### Screening films with (110) faces that contain sulfur for a wanted ionisation energy

Among 8 films with (110) faces that contain sulfur, which one has an ionisation energy of 4.505 eV, within 0.050 eV? We calculate the ionisation energy one candidate at a time with PBEsol in Quantum ESPRESSO. From earlier calculations we already know the mean nearest-neighbour distance of each candidate, which is listed here:

| candidate | crystal structure | film | mean nearest-neighbour distance (Å) |
|---|---|---|---|
| MgS(110) | rock salt | 11.0 Å | 2.4930 |
| Ba3Ca2S5(110) | – | 11 Å, Ca at the surface | 2.9383 |
| HgS(110) | zinc blende | 6.2 Å | 2.4870 |
| BaS(110) | rock salt | 15.7 Å | 3.0852 |
| Cd2SeS(110) | P4/mmm | 5.5 Å | 2.6545 |
| Si3SO5(110) | – | 11 Å, S at the surface | 1.6560 |
| Hg2SeS(110) | Pmc2_1 | 3.7 Å | 2.4958 |
| Pb5TeS4(110) | I4/m | 6.7 Å | 2.7363 |

For films with (110) faces that contain sulfur, earlier results show that the mean nearest-neighbour distance and the ionisation energy mostly move in opposite directions, with a larger mean nearest-neighbour distance going along with a lower ionisation energy, and that guides the search.

We start with Hg2SeS(110), and its ionisation energy comes out as 5.322 eV. We're above the target, so we pick Ba3Ca2S5(110), whose mean nearest-neighbour distance of 2.9383 Å is larger. That gives 4.532 eV. This is the one we wanted, and the search ends after two runs.